The search covers 12 crystals of space group Cm and looks for a transverse speed of sound of 3.089 km/s ± 0.070 km/s. Each candidate gets its own SevenNet-l3i5 calculation in SevenNet 0.13.0.

Each candidate already has a calculated volume per atom. The values are these:

```
candidate      volume per atom (Å³)
Cd4TeSeS2                      29.5
Si5Ge6Pb                       23.4
AlGa5N6                        11.6
Al4In4Sb3AsP4                  27.3
Zn2Cd2SeS3                     24.1
Mg2TiSn3O10                    13.1
Al3Ga3AsP5                     21.2
Al3Ga3As2P4                    21.6
Mg2Zn3CdO6                     13.1
Cd2HgO3                        17.5
Al3Ga3As5P                     23.1
Ca2Ir2SO5                      12.7
```

The choice follows a trend seen in earlier results for crystals of space group Cm. Those with a larger volume per atom mostly have a lower transverse speed of sound. The candidate Al3Ga3AsP5 goes first and gives 3.392 km/s. That is too high, so the next candidate has a larger volume per atom: Zn2Cd2SeS3, at 24.1 Å³. It gives 1.968 km/s. From a straight line through the last two points, the target falls at a volume per atom of about 21.8 Å³. We take Al3Ga3As2P4 (21.6 Å³), the nearest one left, and get 3.200 km/s. A straight line through the last two results puts the target at a volume per atom of about 21.8 Å³. Of the remaining candidates, Al3Ga3As5P comes closest (23.1 Å³) and gives 2.757 km/s. No candidate is left to try in the range that matters. The rule guiding the search, together with the results so far, puts the volume per atom of the wanted crystal between 21.6 Å³ and 23.1 Å³. The closest value so far is 3.200 km/s, for Al3Ga3As2P4. The search ends here.